## Which of the crystals of space group I-42m has the required elastic constant C44

Our task is to find, among 10 crystals of space group I-42m, a crystal whose elastic constant C44 equals 19.9 GPa within 2.0 GPa. Calculations with PET-OMat-S in UPET 0.3.1 are carried out for one candidate at a time. We begin from the values of volume per atom found in earlier calculations, which are given for each candidate in the table.

```
candidate   volume per atom (Å³)
Ga2FeSe4                  24.854
Ca2GaAgSe4                30.706
Li2Cu2WS4                 18.430
In4As3P                   28.826
Mg2AlCuSe4                24.456
BeCd3O4                   13.712
BeAl2SiAs4                21.466
BeAl2SiN4                  9.588
BeAl2SiP4                 18.868
MgGa2Se4                  26.110
```

Since earlier results for crystals of space group I-42m show that a larger volume per atom mostly accompanies a lower elastic constant C44, we let the volume per atom guide the choice.

We begin with Mg2AlCuSe4, for which the calculation gives 28.5 GPa. As the result is too high, we proceed to MgGa2Se4, whose volume per atom of 26.110 Å³ is larger. The calculation gives 20.4 GPa. The result matches the target of 19.9 GPa within the tolerance, so this is the crystal we were looking for.